We run GPAW with r2SCAN at several values of the pressure until the minimum direct gap of Si2GeO6 (C222) lies within 0.010 eV of 5.432 eV. We take the crystal structures as relaxed with PBE and do not relax them again. We restrict the calculations to the settings 0, 2, 4, 6 and 8 GPa, since the setup admits no others.

We begin with a run at 0 GPa. It gives 5.244 eV. With the first setting at the edge of the range and its value too low, the search has only one direction to go. It proceeds to 2 GPa, which gives 5.333 eV. The last two runs define a line that meets the target at roughly 4.2 GPa. We take the nearest setting, 4 GPa, and get 5.403 eV. The last step goes the right way but not far enough, so we continue to 6 GPa. It gives 5.453 eV. No setting meets the tolerance. The results for 4 GPa and 6 GPa, which are neighbours, bracket the target of 5.432 eV. We report 6 GPa, with 5.453 eV, as the closest, and linear interpolation places the target near 5.2 GPa.